**Searching among crystals that contain aluminium for a crystal with a chosen minimum direct gap**

The aim is to find which of 10 crystals that contain aluminium has a minimum direct gap of 3.598 eV, within 0.100 eV, calculating one candidate at a time with r2SCAN in the unnamed code. Each candidate's volume per atom, taken from earlier calculations, appears in the following table.

```
candidate           volume per atom (Å³)
Al2Ga3InN6 (P3m1)                 11.709
ScAlGa2O6 (R3)                     9.803
YAl2N3 (P3m1)                     12.801
BeAl2SiAs4 (I-42m)                20.935
Al2GaSb3 (Imm2)                   29.270
AlIn4BN6 (P3m1)                   13.161
GaAlN2 (Pmc2_1)                   10.885
AlGa2In3P6 (C2)                   22.920
Al2CuAgTe4 (I-4)                  29.009
AlBO3 (R-3c)                       7.913
```

Guiding the choice is a rule from earlier results for crystals that contain aluminium: as volume per atom rises, minimum direct gap mostly falls. A first calculation on Al2GaSb3 yields 1.377 eV. Too low. Next is BeAl2SiAs4, whose volume per atom of 20.935 Å³ is smaller, with a result of 1.509 eV. The value lies below the target. A candidate with a smaller volume per atom is needed. AlIn4BN6, at 13.161 Å³, gives 0.384 eV. Against the rule of thumb, AlIn4BN6 lands further from the target, which shows that volume per atom alone does not decide. The search continues. Since the result is too low, AlBO3 is chosen next for its smaller volume per atom of 7.913 Å³, and it gives 6.960 eV. From the last two results, a straight line points to a volume per atom of about 10.596 Å³. Closest to that is GaAlN2, with 10.885 Å³, which gives 3.565 eV. That matches 3.598 eV closely enough, so the search stops after five runs.